Which of 11 crystals that contain sulfur has a density of 5.337 g/cm³, to within 0.070 g/cm³? We calculate the density with LDA in CP2K, one candidate at a time.

The table below gives the known mean atomic mass of each candidate.

```
candidate  structure  mean atomic mass (u)
Cd3SeS2           Cm                  80.1
InSbTe2S         R3m                 104.8
Na4SeSO8        F222                  23.6
Zn4SeS3           Cm                  54.6
Cd6TeSeS4       P3m1                  84.1
Cu3AsSeS3        R3m                  55.1
CoS           P4/nmm                  45.5
Sb2Te2S          R3m                 106.2
CdZnS2         P-6m2                  60.5
Sn4Se5S3          Cm                  80.5
Ga3InSe3S       P3m1                  74.1
```

We choose with a rule drawn from earlier results for crystals that contain sulfur: a higher mean atomic mass mostly means a higher density.

The search begins with InSbTe2S, which gives 6.394 g/cm³.

The result lies above the target. We therefore move to Ga3InSe3S, with a lower mean atomic mass of 74.1 u, and obtain 5.139 g/cm³.

A linear estimate based on the last two results suggests a mean atomic mass of about 78.9 u. We therefore calculate Cd3SeS2, whose mean atomic mass of 80.1 u is the nearest remaining, and find 5.229 g/cm³.

A straight line through the last two results puts the target at a mean atomic mass of about 87.3 u. Of the candidates left, Cd6TeSeS4 comes nearest (84.1 u), and it gives 5.305 g/cm³.

This result is within the tolerance of the target value, so the search stops, having needed four runs.